Selecting among crystals that contain selenium by elastic constant C12

The question is which of 11 crystals that contain selenium has an elastic constant C12 of 39.6 GPa, within 2.0 GPa. The elastic constant C12 is calculated with MACE-MPA-0 in MACE 0.3.16, for one candidate at a time.

For each candidate, the mean nearest-neighbour distance is already known from earlier calculations. The following table gives these values.

```
candidate  structure  mean nearest-neighbour distance (Å)
Hg4TeSe2S       P3m1                                 2.70
Zn2TeSe         R-3m                                 2.75
Zn2SeO         P-4m2                                 2.20
TiNbSe4        P-4m2                                 2.62
MgSeO            R3m                                 2.19
CaTiSeO2        P3m1                                 2.17
Mg4As2Se       P-6m2                                 2.55
CrAuSe2        P-3m1                                 2.68
Pb2SeS          R-3m                                 3.04
BeSnSe2         R-3m                                 2.63
Cd5Se4O       I4/mmm                                 2.59
```

For crystals that contain selenium, a larger mean nearest-neighbour distance mostly goes with a lower elastic constant C12. The search uses this as a guide.

The search starts with CrAuSe2. It gives 84.8 GPa. Since this is too high, Pb2SeS is chosen next. Its mean nearest-neighbour distance, 3.04 Å, is larger. It gives 27.2 GPa. This falls short of the target. The next crystal, Zn2TeSe, has a smaller mean nearest-neighbour distance of 2.75 Å. Its result is 40.1 GPa. That matches the target. No further crystal needs to be checked.